The question here is what biaxial strain in the (0001) plane brings the volume per atom of Cd4SeS3 (R3m) to 25.7 Å³, to within 0.1 Å³. Calculations with PET-OMat-S+D3(BJ) in UPET answer it. The settings we could run are -1, 0, +1 and +2 %. Nothing in between was computed.

The first calculation, at 0 %, gives 26.0 Å³.

The value so far is too high. Since stretching a crystal usually gives it more volume, the next run goes to −1 %, which gives 25.7 Å³. Good enough. The search ends here, after two runs in total.